Locating a crystal with a specified minimum direct gap among crystals that contain aluminium

Which of the 11 crystals that contain aluminium has a minimum direct gap of 1.618 eV, to within 0.200 eV? The minimum direct gap is calculated for one candidate at a time with PBE+D3(BJ) in GPAW. The geometries used here were obtained from an earlier relaxation with PBEsol. For all candidates, the mean atomic mass is available in advance:

```
candidate    structure  mean atomic mass (u)
AlGaInP3          P3m1                 50.74
Al5As2P3            Cm                 37.77
MgAl2O4            R3m                 20.32
Al5InN6           P3m1                 27.81
Al2O3             Pbcn                 20.39
MgAl2O4         spinel                 20.32
Al4Sb3As         I-42m                 68.52
LaAlGaSb3         P3m1                100.15
Al5AsP4            I-4                 33.37
Al7Ga2As6P3         Cm                 48.38
AlPO4           P3_121                 20.33
```

The choice of candidate is guided by earlier results for crystals that contain aluminium: in these, the mean atomic mass and minimum direct gap mostly move in opposite directions, so a higher mean atomic mass points to a smaller minimum direct gap. First, Al4Sb3As is calculated, giving 1.082 eV. As the value falls short of the target, a crystal with a lower mean atomic mass is chosen next. This is AlGaInP3, at 50.74 u, and the result is 1.182 eV. The last result is short of the target, so the search moves to Al7Ga2As6P3, which has a lower mean atomic mass (48.38 u). It returns 1.745 eV. This is the crystal the search was looking for, so it ends here.